Among 9 crystals of three elements, the one with an effective electron mass of 0.216 mₑ, within 0.010 mₑ, was sought by calculating one candidate after another with PW91 in FLEUR MaX-R8.1. The calculations start from structures that had already been relaxed with r2SCAN. Known from earlier work, the band gap of each candidate appears in the table below.

| candidate | structure | band gap (eV) |
|---|---|---|
| CsPbBr3 | cubic perovskite | 1.67 |
| RbNbN2 | R-3m | 0.82 |
| Sc5In2N7 | C2/m | 0.92 |
| MgZrO3 | cubic perovskite | 0.80 |
| SrZrO3 | cubic perovskite | 3.36 |
| BaSrO4 | P4/mmm | 2.59 |
| CaZrO3 | cubic perovskite | 3.34 |
| BaZrO3 | cubic perovskite | 3.22 |
| PbZrO3 | cubic perovskite | 2.39 |

The choice of candidates was guided by a trend seen earlier for crystals of three elements: where the band gap is larger, the effective electron mass is mostly larger as well. PbZrO3 is taken first, and its effective electron mass comes to 0.277 mₑ. Since the result lies above the target, the next candidate has a smaller band gap. It is CsPbBr3, at 1.67 eV, and it gives 0.213 mₑ. This is the crystal the search was looking for, so no further candidates were examined.